## BN (zinc blende): choosing the share of B replaced by Ga to reach a given lattice parameter a

At what share of B replaced by Ga does the lattice parameter a of BN (zinc blende) come to 4.5200 Å, within 0.0400 Å? Calculations with HSE06 in VASP provide the answer. Only a fixed set of settings could be run, namely 0, 25, 75 and 100 %.

The starting point was 25 %, where the value came out as 3.8421 Å.
The value was too low. Since one run alone does not indicate the direction, a second run followed at 0 %, giving 3.5978 Å.
A linear estimate from the last two results puts the target near 94 %. I used the closest available setting, 100 %, which gave 4.4969 Å.
This falls within the tolerance, and the search was complete.